For Ru (hcp), the question is which pressure yields a lattice parameter a of 2.6908 Å, within 0.0008 Å. The answer is sought through SCAN calculations performed with VASP. Results can be obtained at 0, 1.5, 3 and 4.5 GPa. Intermediate or additional settings are not available.

The first run, at 0 GPa, gives 2.6968 Å. At this stage the result is too high. It is known that pressure usually shortens the lattice parameters. The search therefore moves to 1.5 GPa, where the value is 2.6927 Å. The direction was correct, though the step was too small. At 3 GPa, further on, the value is 2.6887 Å. Although the target of 2.6908 Å lies between the results for the neighbouring settings 1.5 GPa and 3 GPa, neither is within the tolerance. The closest result belongs to 1.5 GPa, namely 2.6927 Å. By linear interpolation, the target would be reached at approximately 2.2 GPa.